### Finding the biaxial strain in the (001) plane that gives Ba3ZrSn2O9 (Cmmm) a chosen mean nearest-neighbour distance

The question here is at which biaxial strain in the (001) plane the mean nearest-neighbour distance of Ba3ZrSn2O9 (Cmmm) reaches 2.2226 Å, to within 0.0020 Å. We answer it with rigid-ion Morse calculations in LAMMPS 22 Jul 2025. Only a fixed set of settings is available for the runs, namely -2.25, -1.5, -0.75 and 0 %.

The first run, at 0 %, gives 2.2340 Å.

The result so far is too high. Since stretching a crystal usually moves its atoms apart, the next setting should lie on the side that corrects this, so we ran -0.75 %, which gave 2.2231 Å.

This result meets the target within the tolerance, so we stopped the search at this point.